The task is to find the biaxial strain in the (110) plane at which the density of Sn (diamond) reaches 5.450 g/cm³, within 0.008 g/cm³. This is answered by calculations with PBEsol in SIESTA. Runs are possible at -0.8, 0, +0.8 and +1.6 %, and at no intermediate or other setting.

Starting at 0 %, the calculation gives 5.561 g/cm³. With the value too high, the choice of the next setting follows from physics: stretching a crystal usually lowers its density. The run at +1.6 % gives 5.444 g/cm³. This result is acceptable within the tolerance, which ends the search. If interpolated between the runs, the setting for exactly 5.450 g/cm³ is about +1.518 %.